## Finding a target Fermi velocity among crystals with the antifluorite structure

The task was to find a crystal with a Fermi velocity of 4.32 ×10⁵ m/s, within 0.30 ×10⁵ m/s, among 9 crystals with the antifluorite structure. Calculations used PBEsol in Elk 10.4.9, one crystal after another. The geometries came from an earlier relaxation with PBE. The table below lists the known mean atomic mass of each candidate.

```
candidate  mean atomic mass (u)
Cu2Ru                        76
Ni2Si                        48
Al2Pt                        83
Hg2Pt                       199
Zn2Pt                       109
Pd2Si                        80
In2Au                       142
Co2Si                        49
Ga2Pt                       112
```

Earlier results for crystals with the antifluorite structure showed a pattern. Those with a higher mean atomic mass mostly had a higher Fermi velocity. This guided the choice.

The search began with Ga2Pt, which gave 9.73 ×10⁵ m/s.

That was too high. So a crystal with a lower mean atomic mass came next: Ni2Si, with 48 u. It gave 4.32 ×10⁵ m/s.

This was the crystal we were looking for. The search stopped.